Our aim was to tune the thickness of a film with (100) faces until the mean nearest-neighbour distance of Fe3Ni2Pt (C2/m) came within 0.0040 Å of 2.4256 Å. All runs were done in VASP 6.6.1 with PBEsol. Only the settings 3.8, 7.7, 11.5 and 15.3 Å were possible for the runs.

At 11.5 Å, the result is 2.4471 Å. The result is too high. With only one point the direction is unclear, so we checked 15.3 Å as well: 2.4571 Å. The direction was wrong. On the other side, at 3.8 Å, the result is 2.3812 Å. With the target between the values at 3.8 Å and 11.5 Å, the obvious next step is 7.7 Å, which lies in between: 2.4249 Å. We stopped here, since this result is within the tolerance. In total the search took four runs.